At what pressure does the volume per atom of ZrO2 (fluorite) reach 10.60 Å³, within 0.01 Å³? Calculations with PBEsol in VASP 6.6.1 answer this. Calculations can be done for 0, 2, 4 and 6 GPa and for no other setting.

At 2 GPa, the result is 10.76 Å³. The result is too high, and pressure lowers the volume per atom. So 4 GPa is the next setting. It yields 10.68 Å³. A linear estimate from the last two points gives about 6.0 GPa. We run the closest available setting, 6 GPa, and get 10.60 Å³. That is within the tolerance, so no further run is needed. Total: three runs.